The task is to find which of 10 films with (100) faces has an ionisation energy of 4.4 eV, within 0.1 eV. We shall calculate the ionisation energy with r2SCAN in GPAW 26.7.0, taking one candidate after another.

Earlier calculations provide the following values of the band gap for the candidates.

| candidate | crystal structure | film | band gap (eV) |
|---|---|---|---|
| Ca3H2I4(100) | I4/mmm | 13.4 Å | 3.009 |
| SiC(100) | Pmma | 9.0 Å | 0.359 |
| Ga3In2Sb5(100) | Imm2 | 4.4 Å | 1.255 |
| Si3Sn(100) | P2/m | 17.1 Å, H-capped | 0.539 |
| CdSb2(100) | Pna2_1 | 22.7 Å | 1.042 |
| InI(100) | Cmcm | 9.5 Å | 2.030 |
| MgSb2O6(100) | P4_2/mnm | 9.5 Å | 2.382 |
| Zn2CdO3(100) | Cmc2_1 | 10.1 Å | 1.240 |
| LiC(100) | Immm | 9.1 Å | 3.739 |
| ZrHfTi2O8(100) | Imm2 | 10.1 Å | 2.107 |

A helpful pattern from earlier results on films with (100) faces is that a larger band gap usually comes with a higher ionisation energy. We follow it when choosing.

We start with MgSb2O6(100), whose ionisation energy comes out as 8.6 eV. Too high. Following the rule of thumb, we move to a smaller band gap and try SiC(100) (0.359 eV), which gives 4.4 eV. This lies within the tolerance, so we have found our crystal after two runs.